For YCu (CsCl type), which share of Cu replaced by In gives a Debye temperature of 253.6 K? A result within 2.0 K counts. We find out with PBEsol in VASP 6.6.1. Pick from 0, 25, 50 and 75 %. Those are the only settings we can run.

At 0 %, the first run gives 296.3 K. The first run sat at one end of the settings, and the value was too high. There is nowhere to go but the other way. So the next run uses 50 %, which gives 263.7 K. Draw a straight line through the last two results. It hits the target near 65 %. We run at 75 %, the closest setting we have, and get 253.3 K. That is within the tolerance, so the search stops here.